Calculations in the unnamed code with PBE give the density of one candidate at a time. The search covers 13 crystals that contain fluorine. The target is 4.16 g/cm³, within 0.20 g/cm³.

Known beforehand is the mean atomic mass of each candidate:

| candidate | mean atomic mass (u) |
|---|---|
| Cs2HgMoF6 (Fm-3m) | 67.63 |
| CsBe2BO3F2 (R32) | 27.53 |
| CdPb2F6 (I4/mmm) | 71.20 |
| Li4AgAuF10 (Amm2) | 32.66 |
| ZnPb2F6 (I4/mmm) | 65.97 |
| CoNiF4 (Cmmm) | 32.27 |
| MnGa2FeF10 (C2/m) | 31.44 |
| NaLi3F4 (Pm-3m) | 14.98 |
| Sn2Pb2N3F3 (Pmmm) | 75.08 |
| NiCuRh2F12 (P-1) | 34.75 |
| YF3 (Fm-3m) | 36.48 |
| Ba2IBrF2 (P2_1/m) | 86.58 |
| AlCuF4 (Cmmm) | 27.75 |

Earlier results for crystals that contain fluorine show a trend. Those with a higher mean atomic mass mostly have a higher density. This guides the choice.

The search begins with Sn2Pb2N3F3. It gives 8.16 g/cm³. Above target, so the search turns to a lower mean atomic mass. NaLi3F4 has 14.98 u and gives 2.53 g/cm³. Draw a straight line through the last two results. It reaches the target near a mean atomic mass of 32.38 u. The closest remaining candidate is CoNiF4 (32.27 u), which gives 4.56 g/cm³. Next comes a linear estimate: a mean atomic mass of about 28.86 u. That points to AlCuF4, whose mean atomic mass is 27.75 u. It gives 3.44 g/cm³. This falls short. A higher mean atomic mass should help, so MnGa2FeF10 is tried. Its mean atomic mass is 31.44 u, its result 3.87 g/cm³. The search ends here without a match. From the results so far and the rule behind the search, the wanted crystal should have a mean atomic mass between 31.44 u and 32.27 u. None of the untried candidates falls in that range. The closest result came from MnGa2FeF10, at 3.87 g/cm³.